### Searching crystals that contain carbon for a given formation energy

The workflow calculates the formation energy of 15 crystals that contain carbon, one at a time. It stops when a result lies within 0.0800 eV/atom of 1.1231 eV/atom. The calculations use PBEsol in GPAW.

The table below gives the known volume per atom of each candidate. The values are taken from earlier calculations.

```
candidate          volume per atom (Å³)
Ti2C (R-3m)                       12.84
Nb2CN (R-3m)                      10.79
SnPbC2 (P-4m2)                    16.98
Hf3Nb3C2N4 (C2/m)                 11.16
TaNbC2 (P4/mmm)                   10.96
Ta2WC3 (P-3m1)                    10.71
Ge3Sn4C (Amm2)                    24.99
HfNbW4C6 (P3m1)                   10.67
Si3Ge2C3 (Fmm2)                   13.23
Ca3CS (Pm-3m)                     22.81
ZrNb2CN2 (I4/mmm)                 11.11
Si2Pb3C3 (Pm)                     20.94
Si3GeC2 (C222)                    13.33
Si4GeSnC4 (P3m1)                  13.13
NbW4MoC6 (P-6m2)                  10.42
```

Among crystals that contain carbon, a larger volume per atom mostly goes with a higher formation energy. The search uses this to choose the next candidate.

The first calculation is for NbW4MoC6. The formation energy is -0.2403 eV/atom.

The target is higher than this result. The next choice is SnPbC2, whose volume per atom is larger, at 16.98 Å³. It gives 1.0864 eV/atom.

This crystal is the one that was looked for. The search ends here.